**Finding a crystal with a set Debye temperature among crystals of space group Imma that contain oxygen**

Using PBEsol in VASP 6.6.1, calculate the Debye temperature of 12 crystals of space group Imma that contain oxygen one by one until one comes to 288.6 K within 20.0 K. Table of volumes per atom for the candidates, taken from earlier calculations:

```
candidate  volume per atom (Å³)
MgZnGeO4                  10.23
MgGaInO4                  11.64
Sr3SiO                    24.97
MgScGaO4                  11.18
AlInO3                     9.99
SrPbO3                    14.84
LaGaO3                    11.71
YAlO3                     10.07
MgAlGaO4                   9.98
BaPbO3                    15.81
ScAlO3                     9.48
SnSO                      18.46
```

Earlier results for crystals of space group Imma that contain oxygen show that those with a larger volume per atom mostly have a lower Debye temperature. Used this to choose the next candidate.

1. Run 1: MgZnGeO4, with a Debye temperature of 612.5 K.
2. Going to a larger volume per atom because the value is too high: SnSO, volume per atom 18.46 Å³, result 343.1 K.
3. The value is too high, so the next pick has a larger volume per atom. Sr3SiO, with 24.97 Å³, gives 271.4 K.

This is the crystal sought (target 288.6 K). Search stopped after three runs.